Aim: find the thickness of a film with (100) faces at which IrSi (Pnma) has a mean nearest-neighbour distance of 2.395 Å (tolerance 0.001 Å). Method: PET-OMAD-S, run in UPET. The available settings are 8.4, 11.1, 13.9 and 16.7 Å. No runs are possible between or beyond them.

At 11.1 Å the result is 2.389 Å. Too low so far, and one run does not show which way to move. Second run at 8.4 Å: 2.386 Å. The value moved the wrong way. Switched to the opposite side, 13.9 Å, which gives 2.393 Å. The change was in the right direction but too small. Continued to 16.7 Å, which gives 2.395 Å. Inside the tolerance, so search finished. Total: four runs.

For reference, the full list of runs, in the sequence they were done:

```
thickness (Å)	mean nearest-neighbour distance (Å)
11.1	2.389
8.4	2.386
13.9	2.393
16.7	2.395
```